Among 8 crystals of three elements, I searched for one with a density of states near the Fermi level of 0.38 states/eV per atom, within 0.01 states/eV per atom. The calculations used optB86b-vdW in VASP 6.6.1, one candidate per run. The crystal structures had been relaxed beforehand with r2SCAN+rVV10, a different method from the one used here.

The mean atomic mass is already known for each candidate. Here it is:

| candidate | mean atomic mass (u) |
|---|---|
| TaPt2S6 (C2/m) | 84.8 |
| PtWS4 (P2/m) | 84.5 |
| TaPtTe4 (P2/m) | 147.7 |
| Zr2TaS6 (C2/m) | 61.8 |
| TaMoTe4 (P2/m) | 131.2 |
| Ti2TaSe6 (C2/m) | 83.4 |
| TaSnTe4 (P2/m) | 135.0 |
| ZrTaTe4 (P2/m) | 130.4 |

Earlier results tell us something about crystals of three elements. When the mean atomic mass is higher, the density of states near the Fermi level is mostly higher too. I relied on that.

The search began with TaPtTe4. That gives 0.62 states/eV per atom.

The result is above the target. I moved to a crystal with a lower mean atomic mass, Zr2TaS6 with 61.8 u. It comes out at 0.34 states/eV per atom.

A straight line through the last two points suggests a mean atomic mass of about 74.1 u. So I took Ti2TaSe6, at 83.4 u, the closest remaining match. That gives 0.46 states/eV per atom.

The short answer is that the search found nothing. In total it took three runs. Based on what we computed and on the search rule, the mean atomic mass we need lies between 61.8 u and 83.4 u. I went through the candidates we had not tried yet. None of them has a mean atomic mass in that range. The best we got was 0.34 states/eV per atom, for Zr2TaS6.